Which thickness of a film with (10-10) faces gives CdTe (wurtzite) a band gap of 1.79 eV, allowing 0.03 eV? The answer comes from calculations with PBEsol, run in VASP 6.6.1. Runs can only be done at 4, 7.9, 11.9 and 15.9 Å. Nothing in between is available.

We start at 15.9 Å and obtain 1.12 eV.

Run 1 was at an end of the available range. The value was too low. The search continues on the one remaining side. Setting 7.9 Å gives 1.40 eV.

The last step went the right way but not far enough, so the next run is at 4 Å. It gives 1.77 eV.

This lies within the tolerance, and the search ends.